Which of 10 crystals that contain boron has a band gap of 3.244 eV, within 0.200 eV? To find out, the band gap was calculated for one candidate after another with HSEsol in VASP. All structures had first been relaxed with r2SCAN+rVV10, and these relaxed structures were then used for the calculations.

The following table lists the known mean atomic mass of each candidate.

```
candidate          mean atomic mass (u)
InB2N3 (Fmm2)                      29.7
B3PN2 (P-6m2)                      15.2
InB2Sb3 (Fmm2)                     83.6
BN (P6_3/mmc)                      12.4
BSbAsP (R3m)                       59.6
AlBN2 (Aem2)                       16.5
B2SbN (P-6m2)                      39.3
GaBN2 (Aem2)                       27.1
InB2P3 (Fmm2)                      38.2
Al2B4Sb3N3 (Amm2)                  42.0
```

In earlier results for crystals that contain boron, the mean atomic mass and the band gap mostly move in opposite directions, with a higher mean atomic mass going with a smaller band gap, and this guided the choice. The search started with InB2P3, giving a band gap of 0.000 eV. As this is too low, a crystal with a lower mean atomic mass was needed, and BN, at 12.4 u, gives 5.392 eV. Based on a straight line through the last two results, the mean atomic mass needed is about 22.7 u. The closest remaining candidate is GaBN2 (27.1 u), giving 3.826 eV. A linear estimate based on the last two results suggests a mean atomic mass of about 32.6 u. Of the remaining crystals, InB2N3 (29.7 u) lies nearest to this, and its result is 3.122 eV. This is within the tolerance, so this crystal is the one that was being looked for.